A crystal with a formation energy of -0.86 eV/atom (tolerance 0.02 eV/atom) is sought among 9 crystals of space group P-43m that contain antimony. Each candidate is calculated in turn, using PBEsol in ABINIT. For every candidate the mean atomic mass is known beforehand. It is given below.

| candidate | mean atomic mass (u) |
|---|---|
| Mg4Ag3PdSb4 | 84.5 |
| Mg4Ag3AuSb4 | 92.1 |
| Hf4CoIr3Sb4 | 153.0 |
| TaNb3Ru4Sb4 | 112.6 |
| Zr4CoIr3Sb4 | 124.0 |
| Ta3NbRu4Sb4 | 127.3 |
| Ti4CoIr3Sb4 | 109.5 |
| Cu3SbTe4 | 102.8 |
| Mg4AgAu3Sb4 | 106.9 |

The selection was guided by earlier results for crystals of space group P-43m that contain antimony, according to which those with a higher mean atomic mass mostly have a lower formation energy. First run, TaNb3Ru4Sb4: formation energy -0.39 eV/atom. Above target, hence a candidate with a higher mean atomic mass: Hf4CoIr3Sb4 (mean atomic mass 153.0 u) gives -0.86 eV/atom. This matches the target within the tolerance, and the search ends with this crystal.